Al6Sb2P3N (P3m1): reaching a target mean nearest-neighbour distance by varying the pressure

This search concerns Al6Sb2P3N (P3m1). We want its mean nearest-neighbour distance to come to 2.2982 Å, within 0.0020 Å, by choosing the pressure. Each setting is calculated with r2SCAN in VASP. The runs are limited to 0, 1.5, 3, 4.5 and 6 GPa.

We begin with 0 GPa. This gives 2.3200 Å.

So far the result is too high. Since pressure usually brings the atoms closer together, we move to 1.5 GPa. The result is 2.3084 Å.

A linear estimate from the last two runs points to about 2.8 GPa. We take the nearest setting, 3 GPa. The result is 2.2973 Å.

The tolerance is met. The search took three runs in total.